Among 13 crystals of space group P-4m2, the one with a volume per atom of 10.00 Å³, within 0.70 Å³, is sought. The volume per atom is calculated for one candidate at a time with SCAN in VASP 6.6.1.

The table below summarizes the mean atomic mass of each candidate, which does not need to be calculated.

| candidate | mean atomic mass (u) |
|---|---|
| SiSnC2 | 42.70 |
| Ti2Al2Cu2PtIr | 83.01 |
| Zn2TeS | 72.60 |
| Ti2Al2Cu2PdPt | 72.29 |
| Hg2TeS | 140.21 |
| In2SbN | 91.35 |
| ZnCdTe2 | 108.25 |
| NbVO4 | 34.64 |
| Zr2PdSb3 | 109.02 |
| GaIn5N6 | 60.66 |
| Cd2TeS | 96.12 |
| AlGaIn2N4 | 47.80 |
| Y2Pt2GeSn | 126.55 |

Candidates were chosen with reference to earlier results for crystals of space group P-4m2, which show that a higher mean atomic mass mostly goes with a larger volume per atom. For Ti2Al2Cu2PdPt, the first candidate, the volume per atom is calculated to be 13.97 Å³. As the value exceeds the target, a candidate with a lower mean atomic mass is chosen, namely GaIn5N6 (60.66 u), which yields 14.81 Å³. The rule of thumb is not followed by GaIn5N6, whose result moved away from the target. Factors other than the mean atomic mass therefore play a role, and the search is continued. As the value exceeds the target, a candidate with a lower mean atomic mass is chosen, namely SiSnC2 (42.70 u), which yields 12.93 Å³. A crystal with a lower mean atomic mass is required because the result lies above the target. NbVO4, with a mean atomic mass of 34.64 u, is calculated next and gives 9.96 Å³. This is within the tolerance of the target, 10.00 Å³, and this crystal is therefore identified as the one sought. The search ended after four runs.